Which of 13 crystals that contain cadmium has a minimum direct gap of 3.593 eV, within 0.100 eV? Candidates are calculated one at a time with PBE+D3 in Quantum ESPRESSO.

Mean nearest-neighbour distances for each candidate, from earlier calculations:

```
candidate	mean nearest-neighbour distance (Å)
CdSnO2 (P4mm)	2.22
CaCd2As2 (P-3m1)	2.77
In2CdO4 (spinel)	2.20
Cd4SeS3 (P-43m)	2.56
Zn3CdS4 (P-43m)	2.36
MgZnCdTe3 (P3m1)	2.73
Cd2TeSe (R3m)	2.70
Zn5CdSe6 (P3m1)	2.46
ZnCd2Se3 (P3m1)	2.55
CdCO3 (R-3c)	1.50
CaCd2P2 (P-3m1)	2.68
CdCl2 (R-3m)	2.66
MgZnCdS3 (P3m1)	2.41
```

Among crystals that contain cadmium, a larger mean nearest-neighbour distance has mostly gone with a smaller minimum direct gap in earlier results, so the choice is made with that in mind. A first calculation on CaCd2As2 returns 0.320 eV. Too low. Next is CdCO3, which has a smaller mean nearest-neighbour distance (1.50 Å), giving 3.670 eV. Close enough to 3.593 eV. This crystal is the one, found after two runs.